Goal: a minimum direct gap of 0.37 eV, within 0.08 eV, among 8 crystals of space group I-4. Candidates are calculated singly with vdW-DF3-opt1 in Quantum ESPRESSO 7.5. Table: volume per atom for each candidate, taken from earlier calculations.

| candidate | volume per atom (Å³) |
|---|---|
| LiAgB2O4 | 8.467 |
| LiAgB2S4 | 15.306 |
| MgAg2GeSe4 | 25.190 |
| LiAgB2Te4 | 23.325 |
| LiAgB2Se4 | 18.053 |
| Be2SiSnP4 | 18.147 |
| CdCuAgSiSe4 | 23.638 |
| LiCdAgSiSe4 | 24.318 |

Among crystals of space group I-4, a larger volume per atom mostly goes with a smaller minimum direct gap, as earlier results show. The search uses this to pick candidates.

1. First comes LiCdAgSiSe4, whose minimum direct gap is 1.17 eV.
2. Above the target: the next choice is MgAg2GeSe4, with a larger volume per atom of 25.190 Å³, giving 0.42 eV.

Its value matches the target of 0.37 eV within the tolerance, so this is the crystal we were looking for.